Among 13 crystals that contain cobalt, which one has a maximum zone-centre phonon frequency without LO shift equal to 454.3 cm⁻¹, to within 8.0 cm⁻¹? We answer this by calculating the maximum zone-centre phonon frequency without LO shift of candidates in turn, using PET-OMat-S in UPET. The following table lists the mean nearest-neighbour distance of the candidates, as found in earlier calculations.

| candidate | structure | mean nearest-neighbour distance (Å) |
|---|---|---|
| ScMnCoMo | P4mm | 2.5864 |
| FeCo3Ni | Cm | 2.4762 |
| CoNi2 | P-3m1 | 2.4705 |
| MnCoNi4Pt2 | Pmm2 | 2.5226 |
| TiAlCoIr | Pmmm | 2.5926 |
| Co10NiIr | P3m1 | 2.4640 |
| TiCo2MoSi2 | Pmc2_1 | 2.3660 |
| CoNiMo2Si2 | R-3m | 2.4164 |
| CaCr4CoO8 | F-43m | 2.0325 |
| Co2Cu | C2/m | 2.4511 |
| In4CoCu7 | P-3m1 | 2.6488 |
| TiCoSn | P6_3/mmc | 2.6288 |
| Cs2NaCoF6 | Fm-3m | 2.2056 |

Among crystals that contain cobalt, a larger mean nearest-neighbour distance has mostly gone with a lower maximum zone-centre phonon frequency without LO shift in earlier results, and this guides which candidate to try.

For the first candidate, CoNi2, we obtain a maximum zone-centre phonon frequency without LO shift of 270.0 cm⁻¹.

To bring the value up, we move to Cs2NaCoF6, whose mean nearest-neighbour distance of 2.2056 Å is smaller. Its result is 454.3 cm⁻¹.

With this result we have found the crystal sought, and the search ends.